Locating the strain along [010] under uniaxial stress at which MgZn2O3 (Imm2) reached the desired volume per atom

The search concerned MgZn2O3 (Imm2): at which strain along [010] under uniaxial stress would its volume per atom be 11.748 Å³, within 0.008 Å³? It was carried out with PET-MAD-S 1.6 in UPET. Only the settings -2, -1, 0, +1 and +2 % were open to calculation.

Starting at -2 %, the calculation gave 11.730 Å³. The current result was too low. As stretching a crystal usually gives it more volume, the setting was moved to -1 %, where the value came out at 11.770 Å³. No setting met the tolerance. The target of 11.748 Å³ fell between the results for the adjacent settings -2 % and -1 %, of which -2 % came closer with 11.730 Å³. Linear interpolation placed the target at about -1.6 %.